Target: an electron affinity of 1.653 eV for LiCl (rock salt), within 0.010 eV, reached by adjusting the thickness of a film with (110) faces. Method: PBE+D3(BJ), in VASP. We can perform runs at 3.6, 7.2, 10.7 and 14.3 Å, but at no other settings.

Run 1 is made at 10.7 Å. It gives 1.561 eV. The value is too low so far. To learn how it responds, the next run is at 7.2 Å, giving 1.646 eV. That is within the tolerance, and no further run is needed.